The search covers 13 crystals that contain palladium, and ends when a candidate with a maximum zone-centre phonon frequency without LO shift of 210.59 cm⁻¹, within 6.00 cm⁻¹, is found. Each r2SCAN calculation is done in VASP.

For each candidate, the mean atomic mass is known in advance:

```
candidate     structure  mean atomic mass (u)
In2Pd      antifluorite                   112
YPdGe      half-Heusler                    89
Hf2Pd      antifluorite                   154
Tl2PdCl4         P4/mmm                    94
NiPd          CsCl type                    83
In7Au4Pd          P-43m                   142
SrPdTe           I4_1md                   107
CdPd2       cubic Laves                   108
InPd          CsCl type                   111
Cs2PdBr6          Fm-3m                    95
PdSe          NiAs type                    93
Hf2Pd            I4/mmm                   154
SrPd2       cubic Laves                   100
```

In earlier results for crystals that contain palladium, those with a higher mean atomic mass have mostly had a lower maximum zone-centre phonon frequency without LO shift. This trend, which holds for crystals that contain palladium, is used to guide the choice. Starting with Cs2PdBr6, the result is 248.57 cm⁻¹. Too high, so InPd is chosen next for its higher mean atomic mass of 111 u. Its result is 140.96 cm⁻¹. Drawing a straight line through the two latest results gives a mean atomic mass of about 101 u. SrPd2, with 100 u, is the nearest of those remaining and gives 211.33 cm⁻¹. This is the crystal that matches 210.59 cm⁻¹, so the search finishes here.